Among 11 crystals that contain lutetium, the target is a maximum zone-centre phonon frequency without LO shift of 496.25 cm⁻¹ to within 30.00 cm⁻¹. Calculations use SevenNet-0 in SevenNet and treat one candidate at a time. Earlier calculations already provide the bulk modulus for each candidate. These values are:

```
candidate   structure  bulk modulus (GPa)
LuAl2GaO6          R3               180.3
LuMn2AlAs        I4mm                92.0
BaNa3LuSe4      P-43m                23.8
La2LuY3O9        P3m1               129.3
LaLuCO            R3m               111.7
Lu3Si5N9O        Pbcm               176.4
LuTaO4           Cmmm               176.6
LuGa2Ni2C      I4/mmm               132.5
LuScTa2O8          Cm               151.2
LuAg2RuO4        C2/m               124.8
BaLuAl4Ge4       P2/m                56.1
```

Among crystals that contain lutetium, a higher bulk modulus has mostly gone with a higher maximum zone-centre phonon frequency without LO shift in earlier results, and the search uses this as a guide.

The search begins with BaLuAl4Ge4, which gives 279.59 cm⁻¹. The result falls short of the target. Moving to a higher bulk modulus, we take LuMn2AlAs (92.0 GPa), which gives 358.75 cm⁻¹. Joining the last two results by a straight line gives a bulk modulus of roughly 154.4 GPa. Among those left, LuScTa2O8 is nearest at 151.2 GPa. It yields 912.85 cm⁻¹. From a straight line through the last two points, the target lies at a bulk modulus of about 106.7 GPa, so LaLuCO, the nearest remaining candidate at 111.7 GPa, is next and gives 492.04 cm⁻¹. With this result the crystal in question is found, after four runs.